Tuning the Poisson's ratio of Y (hcp) by pressure

We ask at which pressure the Poisson's ratio of Y (hcp) reaches 0.2622, within 0.0020. PBEsol calculations in VASP 6.6.1 answer this. Calculations are available only at 0, 1, 2 and 4 GPa.

At 4 GPa, the result is 0.2784.
The search began at an end of the available settings. That result exceeds the target. The next candidate is 2 GPa, on the only side left. It yields 0.2613.
The result lies within the tolerance. The search ends after two runs.
An interpolation between the runs places exactly 0.2622 at about 2.11 GPa.